Screening of crystals of space group P-3m1 that contain molybdenum for a chosen phonon-limited resistivity at 300 K

One at a time, 9 crystals of space group P-3m1 that contain molybdenum are calculated with PBEsol in the unnamed code until one gives a phonon-limited resistivity at 300 K of 40.32 μΩ cm within 1.00 μΩ cm.

From earlier calculations, the Fermi velocity of every candidate is already known and is given in the following table.

```
candidate  mean Fermi velocity (×10⁵ m/s)
VMoC2                               3.154
WMo2                                7.622
TaMoC2                              3.936
TaMo2                               7.355
Ti2Mo                               2.774
W2Mo                                7.943
NbMo2                               7.583
Nb2Mo                               5.587
TiMoC2                              3.060
```

The choice of candidates relies on a trend from earlier results for crystals of space group P-3m1 that contain molybdenum: a higher Fermi velocity mostly goes with a lower phonon-limited resistivity at 300 K.

The first candidate, WMo2, gives a phonon-limited resistivity at 300 K of 5.37 μΩ cm. Since the value is too low, TaMoC2 is tried next, having a lower Fermi velocity of 3.936 ×10⁵ m/s. It yields 37.84 μΩ cm. Next comes VMoC2, whose Fermi velocity of 3.154 ×10⁵ m/s is closest to the linear estimate of 3.654 ×10⁵ m/s. Its result is 34.05 μΩ cm. With VMoC2, the rule of thumb based on Fermi velocity fails, and the result moves away from the target. The search continues. Next is Ti2Mo, whose Fermi velocity of 2.774 ×10⁵ m/s is lower. Its result is 40.13 μΩ cm. This identifies the crystal sought, which concludes the search.